## Screening crystals of space group Amm2 that contain platinum for a target net spin moment per atom

Which of 10 crystals of space group Amm2 that contain platinum has a net spin moment per atom of 1.952 μB, to within 0.070 μB? We calculate the net spin moment per atom for one candidate at a time, using PBEsol in GPAW. The table below lists the density of states near the Fermi level of each candidate, taken from earlier calculations.

```
candidate    DOS within 0.2 eV of the Fermi level (states/eV per atom)
Mn2Fe5Pt                                                         1.296
CoPt5Si2Ge                                                       0.524
Fe4Co2NiPt                                                       0.845
Fe3Pt2Re3                                                        0.813
Fe2Ni4PdPt                                                       0.799
Fe2Co2NiPt                                                       0.887
Fe5Co3NiPt                                                       1.066
Fe6CoPt                                                          0.646
FePtB2                                                           0.431
Fe2Ni2Pd3Pt                                                      0.798
```

For crystals of space group Amm2 that contain platinum, earlier results suggest that the net spin moment per atom is mostly larger where the density of states near the Fermi level is higher. This is our guide in choosing the next candidate.

We begin with Fe2Ni4PdPt, which gives a net spin moment per atom of 1.163 μB.

The result is below the target, so the next candidate should have a higher density of states near the Fermi level. We choose Fe5Co3NiPt, with 1.066 states/eV per atom, and get 1.802 μB.

That falls short of the target, so we choose a candidate with a higher density of states near the Fermi level, namely Mn2Fe5Pt at 1.296 states/eV per atom. The calculation gives 1.916 μB.

This lies within the tolerance, so we have found our crystal after three runs.